Finding the biaxial strain in the (001) plane at which SiPb2Se4 (P2_1/c) reaches a target volume per atom

This section seeks the biaxial strain in the (001) plane that brings the volume per atom of SiPb2Se4 (P2_1/c) to 27.88 Å³, within 0.04 Å³. The calculations are done with PBEsol in VASP 6.6.1. Within this work, runs are possible at -1.5, -0.75, 0, +0.75 and +1.5 % and at no other settings.

A first run is made at -1.5 % and gives 27.43 Å³.

It is known that stretching a crystal usually gives it more volume. With the present value too low, the next run therefore uses 0 %, which yields 27.88 Å³.

Since this result is close enough to the target of 27.88 Å³, the search ends.